The question is at which thickness of a film with (010) faces the mean nearest-neighbour distance of Zr3TiN2 (Amm2) reaches 2.171 Å, within 0.002 Å, and PBE calculations in the unnamed plane-wave code are used to find it. The choice is restricted to 3.8, 7.7, 11.5 and 15.4 Å, since those are the only settings at which runs can be made.

At 15.4 Å, the first result is 2.182 Å.

The first run used the setting at the very end of the range, and its result was too high, so the search continued with the settings on the only side left, beginning with 7.7 Å. It gave 2.170 Å.

That is within the tolerance of the target, so the search stops here.